I want to find, among 12 crystals of space group R-3c, one with a maximum zone-centre phonon frequency without LO shift of 638.73 cm⁻¹, within 50.00 cm⁻¹. I compute the candidates one after another with PET-OMAD-S in UPET 0.3.1.

For each candidate the mean nearest-neighbour distance is available from earlier calculations and is listed here.

| candidate | mean nearest-neighbour distance (Å) |
|---|---|
| CuAu2Sn3 | 2.6837 |
| CdCO3 | 1.4920 |
| Sc2O3 | 2.0560 |
| In2Se3 | 2.6931 |
| ZnCO3 | 1.4533 |
| Ga2S3 | 2.3854 |
| La2O3 | 2.3729 |
| Al2O3 | 1.8626 |
| Al2S3 | 2.3754 |
| TlPbBr3 | 3.0210 |
| Pd2PtBi3 | 2.8124 |
| Sc2Se3 | 2.6559 |

For crystals of space group R-3c, earlier results show the mean nearest-neighbour distance and the maximum zone-centre phonon frequency without LO shift mostly moving in opposite directions: a larger mean nearest-neighbour distance, a lower maximum zone-centre phonon frequency without LO shift. I choose the candidates with this in mind.

My first calculation is for In2Se3. It gives 208.04 cm⁻¹. Too low. The next candidate has a smaller mean nearest-neighbour distance: Sc2O3 (2.0560 Å). The result is 634.47 cm⁻¹. The result is close enough to 638.73 cm⁻¹, so this crystal is my answer.